We run UPET 0.3.1 with PET-OMat-S on Sr2TiSnO6 (Fm-3m) and change the strain along [110] under uniaxial stress until the volume per atom lands on 13.245 Å³, within 0.010 Å³. The runs are limited to 0, +1, +2 and +3 %, and nothing in between.

At 0 %, our first calculation gives 13.079 Å³. Right now we are too low. Here the physics helps: stretching a crystal usually gives it more volume. That points us to +2 %, which gives 13.209 Å³. If we draw a straight line through the last two points, it reaches the target near +2.6 %. We run the closest available setting, +3 %, and get 13.277 Å³. The target of 13.245 Å³ falls between the results for +2 % and +3 %, two neighbouring settings, but neither result lands within the tolerance. The closer one is +3 %, at 13.277 Å³. If we draw a straight line between the two results, it reaches 13.245 Å³ at about +2.5 %.